This section seeks the biaxial strain in the (0001) plane for which HgGeO3 (R32) attains a density of 9.12 g/cm³, allowing a deviation of 0.02 g/cm³. The density is calculated with WC using SIESTA. Runs were possible at -3, -2, -1 and 0 % only, and the discussion below is confined to these settings.

The first calculation, at −2 %, gives 9.21 g/cm³. At −1 %, the calculation gives 9.11 g/cm³. This setting was selected because the preceding value was too high and because stretching a crystal usually lowers its density. As this value is within the tolerance of the target, the search is concluded, having required two runs in total. By interpolation between the results, the setting for exactly 9.12 g/cm³ is estimated at about −1.10 %.